Calculations with PBEsol in VASP 6.6.1 are made for one candidate at a time to find which of 14 crystals of four elements has a minimum direct gap of 3.881 eV to within 0.100 eV. Earlier calculations give the following values of formation energy for the candidates.

| candidate | structure | formation energy (eV/atom) |
|---|---|---|
| Zr2TiSiO8 | I-4m2 | -3.257 |
| Y3Al2InN6 | P31m | -1.188 |
| Zr2GaTlO6 | Amm2 | -2.415 |
| Mg3Cd3Te5Se | P3m1 | -0.629 |
| Ca8MgCdSe10 | P3m1 | -1.654 |
| Sr2ZrHfO6 | I4/m | -3.456 |
| Li4TaAlO6 | Amm2 | -2.536 |
| ScBiTeO2 | I4mm | -1.877 |
| ZnAgAsO4 | I-4 | -1.090 |
| BaNa4S2I2 | P4/mmm | -1.320 |
| Ca2Zr2S3O3 | Fmm2 | -2.547 |
| LuYSi2O7 | C2/m | -3.322 |
| Be3HgSeS3 | P3m1 | -0.691 |
| YGaInN3 | C2/m | -0.556 |

Among crystals of four elements, a higher formation energy has mostly gone with a smaller minimum direct gap in earlier results, and the search uses this to choose the next candidate.

First candidate: Mg3Cd3Te5Se. Calculated minimum direct gap: 0.706 eV.

Below target. The next candidate, Zr2TiSiO8, has a lower formation energy of -3.257 eV/atom and returns 3.595 eV.

This is too low, so a crystal with a lower formation energy is next: Sr2ZrHfO6, with -3.456 eV/atom. It gives 3.915 eV.

This crystal meets the target, and no further candidates need to be checked.